The question here is at which strain along [110] under uniaxial stress the transverse strain of Ti2TaNbRu4 (P4/mmm) reaches 0.4 %, within 0.1 %. We answer it with PBE calculations in VASP 6.6.1. The calculations are restricted to the following settings: -2, -1, +1 and +2 %.

The first run, at +2 %, gives -0.8 %. With the value too low, the choice of the next setting follows from the fact that a crystal that is stretched in one direction usually shrinks across it. Accordingly, +1 % is tried next, and it yields -0.4 %. From a straight line through the latest two values, the target falls at roughly -1.0 %. Running the nearest setting, -1 %, gives 0.4 %. This is within the tolerance of the target, so the search ends here.